# Matching the density of NbC (rock salt) to a target value through the biaxial strain in the (001) plane

Calculations with LDA in VASP 6.6.1 are used to find the biaxial strain in the (001) plane at which NbC (rock salt) has a density of 8.06 g/cm³, to within 0.02 g/cm³. No settings other than -2.4, -1.6, -0.8 and 0 % were considered in the runs.

A first run at 0 % gives 8.02 g/cm³. It is known that stretching a crystal usually lowers its density. As the current value is too low, -0.8 % is run next and gives 8.13 g/cm³. No available setting gives a value within the tolerance. The target of 8.06 g/cm³ lies between the results for -0.8 % and 0 %, which are neighbours. Of these, 0 % is closer, at 8.02 g/cm³, and a linear estimate places the target at about -0.29 %.